**A screen of crystals that contain tungsten for a given formation energy**

We look for a formation energy of −1.0025 eV/atom, within 0.0300 eV/atom, among 11 crystals that contain tungsten. Each candidate is calculated separately. The method is PBE+D3(BJ), the program GPAW 26.7.0.

Earlier calculations give the volume per atom of each candidate. The table below lists them.

| candidate | volume per atom (Å³) |
|---|---|
| W4As3Te2Cl3 (Pm) | 21.38 |
| ZrWSe4 (P-6m2) | 21.89 |
| VW3Te4S4 (P3m1) | 20.22 |
| WTeS (P6_3mc) | 20.31 |
| WMoTeSe2S (Pm) | 20.37 |
| WTeS (C2/m) | 20.96 |
| VWMo2S8 (P3m1) | 17.10 |
| WMoTe4 (Pmn2_1) | 24.27 |
| NbVW2SeS7 (Pm) | 17.74 |
| VWS4 (P-3m1) | 16.96 |
| Nb2VWS8 (P3m1) | 17.88 |

We choose the next candidate with a rule from earlier results. For crystals that contain tungsten, the formation energy is mostly higher when the volume per atom is larger.

The search begins with WTeS (C2/m), which gives −0.5089 eV/atom. This is too high. So we pick a crystal with a smaller volume per atom: NbVW2SeS7, with 17.74 Å³. It gives −0.9609 eV/atom. The straight line through the last two results reaches the target at a volume per atom of about 17.44 Å³, and VWMo2S8 (17.10 Å³) is closest among those left. It gives −0.9995 eV/atom. The result is close enough to −1.0025 eV/atom, and the search stops here.